The goal was to identify which of 15 point defects in crystals that contain beryllium has a maximum gap near the Fermi level of 2.4 eV to within 0.1 eV. For this purpose, the maximum gap near the Fermi level was calculated with r2SCAN in the unnamed code, one candidate after another.

The following table gives, for each candidate, the distance to the site's neighbours known from earlier calculations.

```
candidate,crystal structure,defect,mean distance to neighbours (Å)
BeS,zinc blende,"Bi-doped, cell of 54 atoms",2.390
Be3P2,Ia-3,"Al-doped, cell of 40 atoms",2.326
Zn5Be2Se3S4,R3m,"I-doped, cell of 42 atoms",2.787
Ca2Be4As3P,Cm,"Se-doped, cell of 50 atoms",2.429
BeCdGe2As4,I-4,"Bi-doped, cell of 40 atoms",2.818
BeCdSn2P4,I-4,"Sb-doped, cell of 32 atoms",2.561
CsBe2BO3F2,R32,"N-doped, cell of 36 atoms",1.445
Zn3Be2Te3Se2,R3m,"P-doped, cell of 30 atoms",2.283
BeSnAs2,I-42d,"Al-doped, cell of 32 atoms",2.472
BeSiN2,Pna2_1,"Bi-doped, cell of 64 atoms",2.131
Na2Be2O3,P2_1/c,"Ag-doped, cell of 28 atoms",2.335
KBe2BO3F2,R32,"P-doped, cell of 36 atoms",1.862
BeCd3Se2S2,Cmm2,"Ga-doped, cell of 32 atoms",2.428
BeAg2SnS4,I-4,"Ge-doped, cell of 32 atoms",2.246
BeSnAsP,Cc,"Al-doped, cell of 32 atoms",2.399
```

Earlier results for point defects in crystals that contain beryllium show that those with a larger distance to the site's neighbours mostly have a smaller maximum gap near the Fermi level, and this trend guided the choice among the candidates. The initial calculation, for P-doped KBe2BO3F2, gives 2.9 eV. This is above the target, so we turned to a crystal with a larger distance to the site's neighbours, namely Bi-doped BeSiN2 (2.131 Å), which gives 2.4 eV. The crystal thus meets the target of 2.4 eV within the tolerance and is the one the search was aimed at.